## Adjusting pressure to obtain a given band gap for CaClF (P4/nmm)

Using Quantum ESPRESSO with PBEsol, I determine at which pressure the band gap of CaClF (P4/nmm) is 5.408 eV, to within 0.008 eV. The set of settings I can compute is fixed to 0, 2, 4 and 6 GPa, and no other setting can be checked.

The first run, at 0 GPa, gives 5.515 eV. Because the starting setting was already at the edge of the range and its result was too high, the search can only move in one direction. I take 4 GPa and obtain 5.406 eV. This is close enough to 5.408 eV, so no further run is needed. Interpolating between the runs, I would expect exactly 5.408 eV at about 3.93 GPa.